We ask at which biaxial strain in the (100) plane the in-plane stress of FeNi (C2/m) reaches 2.32 GPa, within 0.60 GPa, and answer with PBE calculations in VASP. Runs are available at -1.5, -0.75, +0.75 and +1.5 % and at no other setting.

We start at -1.5 % and obtain -6.30 GPa. The value so far is too low. Since more stretching needs more tensile stress, the search moves to +0.75 %, which gives 2.73 GPa. The value is close enough to the target, so the search concludes after two runs.